Finding the pressure at which AlB3N4 (Pmm2) reaches a chosen minimum direct gap

Using GPAW with PBE+D3(BJ), several runs were made to find the pressure at which AlB3N4 (Pmm2) has a minimum direct gap of 2.56 eV, allowing a difference of 0.01 eV. No settings other than 0, 1.5, 3 and 4.5 GPa can be used in the calculations.

The first run, at 0 GPa, gives 2.75 eV. Since the first result was too high and it came from the setting at the very end of the range, the search had to move in the only direction left. This led to 1.5 GPa, which gave 2.67 eV. Following a straight line through the last two points, the target should be reached at about 3.6 GPa. At 3 GPa, the closest setting available, the result is 2.61 eV. Drawing a straight line through the last two results puts the target at about 4.2 GPa. The closest available setting is 4.5 GPa, and there the value is 2.57 eV. The result is within the tolerance, so the search is complete after four runs.